Here there are 9 crystals with the rock-salt structure, and the goal is the one whose lattice parameter a comes to 5.440 Å, within 0.060 Å. Each candidate is calculated separately with PET-OMat-S+D3(BJ), using UPET. For every candidate the mean atomic mass is already known, and here it is:

\begin{tabular}{lr}
\hline
candidate & mean atomic mass (u) \\
\hline
MgSe & 52 \\
RbBr & 83 \\
MgTe & 76 \\
CaSe & 60 \\
BaS & 85 \\
SrSe & 83 \\
CsCl & 84 \\
CaO & 28 \\
BaSe & 108 \\
\hline
\end{tabular}

Earlier results for crystals with the rock-salt structure show that a higher mean atomic mass mostly goes with a larger lattice parameter a, and we use that to pick the next candidate.

Beginning with CsCl, we get a lattice parameter a of 6.977 Å.

We're above the target, so we pick CaO, whose mean atomic mass of 28 u is lower. That gives 4.793 Å.

Drawing a straight line through the last two points, the target should sit near a mean atomic mass of 45 u. The closest remaining candidate is MgSe, at 52 u, which gives 5.425 Å.

That settles it: this crystal is the one we were looking for.